### Screening of point defects in crystals that contain mercury with respect to change in volume per atom

Which of 14 point defects in crystals that contain mercury has a change in volume per atom of -3.4 %, within 0.1 %, was determined by calculating the change in volume per atom of the candidates one by one with PBEsol in VASP 6.6.1.

The distance to the site's neighbours of each candidate, as known from earlier calculations, is listed in the following table.

```
candidate,crystal structure,defect,mean distance to neighbours (Å)
Zn5HgSe3S3,P3m1,"Cu-doped, cell of 36 atoms",2.3702
Li4NiHg2Sn,R3m,"Cu-doped, cell of 32 atoms",2.6987
Zn2BeHgTe4,Pmm2,"Sb-doped, cell of 32 atoms",2.5815
Cd2HgS3,P3m1,"Se-doped, cell of 36 atoms",2.6253
Cs2HgS2,Pbam,"Ag-doped, cell of 30 atoms",2.2737
In2Hg5Te8,I-4m2,"Ag-doped, cell of 30 atoms",2.7207
MgZn2HgS4,P3m1,6.25% N,2.0276
Zn2HgTe2Se,P3m1,"Mn-doped, cell of 24 atoms",2.6112
HgTe,zinc blende,"Se-doped, cell of 32 atoms",2.6937
Cd2HgTeS2,P3m1,"P-doped, cell of 24 atoms",2.4641
CdHg2Te2Se,P3m1,"Sb-doped, cell of 24 atoms",2.7237
Cd2HgTe2Se,P3m1,"Ag-doped, cell of 24 atoms",2.6777
Cd3Hg3Te4Se2,P3m1,"In-doped, cell of 36 atoms",2.7848
Mg2HgTe2Se,I-4m2,"Bi-doped, cell of 30 atoms",3.0245
```

The choice of the next candidate was based on earlier results for point defects in crystals that contain mercury, according to which a larger distance to the site's neighbours is mostly accompanied by a larger change in volume per atom.

A value of 1.0 % was obtained for the first candidate, Sb-doped CdHg2Te2Se. The result lay above the target. Accordingly, a candidate with a smaller distance to the site's neighbours was selected, namely MgZn2HgS4 with 6.25% N (2.0276 Å), which gave -3.3 %. This crystal is therefore the one that was sought, and the search was ended.